At which strain along [001] under uniaxial stress does the density of TeO2 (P4_12_12) reach 5.51 g/cm³, within 0.01 g/cm³? We answer this with SevenNet-0 calculations in SevenNet 0.13.0. Only the settings -2, -1, 0, +1 and +2 % are available for runs.

Start with 0 %: the result is 5.58 g/cm³.

So far the result is too high. We know that stretching a crystal usually lowers its density, so we move to +1 % and get 5.55 g/cm³.

A straight line through the last two runs reaches the target at about +2.3 %. The nearest available setting is +2 %, which gives 5.51 g/cm³.

This meets the target within the tolerance, and the search ends.